## A search through crystals of two elements for a given band gap

One of 13 crystals of two elements is wanted with a band gap of 6.299 eV, within 0.200 eV. Candidates are calculated one at a time with DD-RSH-CAM, using the unnamed code. The structures themselves were not optimized in this step but had already been relaxed with r2SCAN. The table below lists the mean atomic mass of each candidate, which is already known.

| candidate | structure | mean atomic mass (u) |
|---|---|---|
| InSe | Pnnm | 97 |
| GaSe | Pnnm | 74 |
| SiC | P6_3mc | 20 |
| AlSe | Pnnm | 53 |
| PbTe | zinc blende | 167 |
| SrO2 | Cmcm | 40 |
| GeF3 | Fm-3m | 32 |
| CaO | rock salt | 28 |
| SnF3 | Fm-3m | 44 |
| GeO2 | rutile | 35 |
| AlN | wurtzite | 20 |
| BiO2 | C2/c | 80 |
| Al2O3 | R-3c | 20 |

Earlier results for crystals of two elements offer a useful guide: among them, a higher mean atomic mass mostly goes with a smaller band gap. That pattern shapes the choice of which candidate to try. To start with, PbTe is calculated and gives 1.055 eV. The value lies below the target. A lower mean atomic mass is needed, and InSe, with 97 u, gives 1.554 eV. Being too low, the result points towards a lower mean atomic mass, so GeF3 is tried next. Its mean atomic mass is 32 u, and it yields 7.750 eV. A linear estimate places the target at a mean atomic mass of around 47 u, so the next candidate is SnF3, whose mean atomic mass is 44 u. It gives 6.428 eV. That falls inside the tolerance, so this is the crystal the search set out to find.